We search for the share of Ga replaced by Al at which the volume per atom of AgGaS2 (I-42d) reaches 20.809 Å³ within 0.010 Å³, computing each run with PET-OMAD-S in UPET 0.3.1. The setup permits runs at 0, 25, 50, 75 and 100 %. No intermediate or further settings enter the calculation.

We begin with a run at 0 %. It gives 20.958 Å³. An extreme setting opens the search, and its result exceeds the target. The remaining candidates therefore all lie on one side. The protocol now runs 25 % and records 20.883 Å³.

Drawing a straight line through the last two results, we expect the target at about 50 %. The run at 50 %, the nearest setting, yields 20.811 Å³. This lies within the tolerance, and the search ends after three runs.